For BP (wurtzite), the share of B replaced by Al is varied until the density comes to 2.95 g/cm³ within 0.03 g/cm³. Method: PBE, program: the unnamed code. Calculations can be carried out at 0, 33.3, 50, 83.3 and 100 % and at no other settings.

Run 1, at 100 %: 2.30 g/cm³. With the first value too low and the first setting already at the edge of the range, all remaining candidates lie on one side. The run at 83.3 % followed, giving 2.40 g/cm³. The value moved toward the target without reaching it. At 50 %, further along, 2.61 g/cm³ is obtained. Not far enough yet. The next run is at 33.3 %: 2.72 g/cm³. The last step went the right way but not far enough, so 0 % is tried next. It gives 2.95 g/cm³. The result lies within the tolerance of the target, so the search was ended after five runs.